To find a crystal among 11 crystals that contain niobium with a formation energy of −1.3708 eV/atom, within 0.0900 eV/atom, the candidates were calculated one by one with r2SCAN, using VASP.

Values of the mean nearest-neighbour distance for all candidates came from earlier calculations and are shown below.

```
candidate   structure  mean nearest-neighbour distance (Å)
Zr2Nb2CN3        R-3m                               2.2415
Ta3Nb5N8         P3m1                               2.2267
TaNb3O8          Cmmm                               1.9971
HfTi2NbSi8         Pm                               2.5124
NbSi3C4           R3m                               1.9188
TaNb2W3C5          Cm                               2.1205
TaNbC2           Pmmn                               2.2230
TaNbP2O10          Pm                               1.6920
TaNbP2           Imm2                               2.5309
NbRe2       CdI2 type                               2.7071
HfNbW2Mo4      P4/mmm                               2.7682
```

Earlier results for crystals that contain niobium showed that those with a larger mean nearest-neighbour distance mostly had a higher formation energy, and this guided the choice of candidates.

1. The calculation for TaNbP2O10, the first candidate, gave −2.3291 eV/atom.
2. Since the result was too low, the next candidate was chosen with a larger mean nearest-neighbour distance. This was TaNb3O8 (1.9971 Å), which gave −2.8259 eV/atom.
3. The result for TaNb3O8 moved away from the target, against the rule of thumb, which showed that the mean nearest-neighbour distance was not all that mattered. The search was continued. As the result lay below the target, HfTi2NbSi8 was taken next for its larger mean nearest-neighbour distance of 2.5124 Å, and it gave −0.5064 eV/atom.
4. A linear estimate from the last two results put the target near a mean nearest-neighbour distance of 2.3204 Å. The closest remaining candidate was Zr2Nb2CN3 (2.2415 Å), which gave −1.3642 eV/atom.

The search therefore ended with this crystal, which came within the tolerance of the target.